### Selection of a crystal by density of states near the Fermi level from films with (010) faces that contain tin

Which of 11 films with (010) faces that contain tin has a density of states near the Fermi level of 0.673 states/eV per atom, within 0.020 states/eV per atom? To answer this, PBE calculations in the unnamed plane-wave code were run for one candidate at a time. Values of mean nearest-neighbour distance for all candidates were available from earlier calculations and are tabulated below.

```
candidate         crystal structure                     film  mean nearest-neighbour distance (Å)
CuSn4(010)                     Ccce                   18.1 Å                                2.778
Si3Ge4SnPbC(010)                 Cm                    7.8 Å                                2.273
NbSn2(010)                     Fddd                    9.9 Å                                2.824
Si6Ge2SnC3(010)                  Cm                   16.2 Å                                2.043
CuAuSn8(010)                   C222                   12.2 Å                                2.786
Cu2Au2SiSn3(010)                  –  11 Å, Si at the surface                                2.604
Ni4Si2GeSn(010)                   –  12 Å, Sn at the surface                                2.322
Si3Ge3Sn2C2(010)                 Cm                    7.5 Å                                2.093
AuPdSn8(010)                   C222                   11.8 Å                                2.813
VSn2(010)                      Fddd                    7.1 Å                                2.690
AuPtSn8(010)                   C222                   11.8 Å                                2.816
```

Earlier data on films with (010) faces that contain tin linked a larger mean nearest-neighbour distance with a higher density of states near the Fermi level in most cases. This relation, limited to films with (010) faces that contain tin, directed the search.

1. The first candidate was AuPtSn8(010), with a calculated density of states near the Fermi level of 0.458 states/eV per atom.
2. The result lay below the target. The next candidate, NbSn2(010), had a larger mean nearest-neighbour distance (2.824 Å) and gave 0.685 states/eV per atom.

The match was found here, after two runs.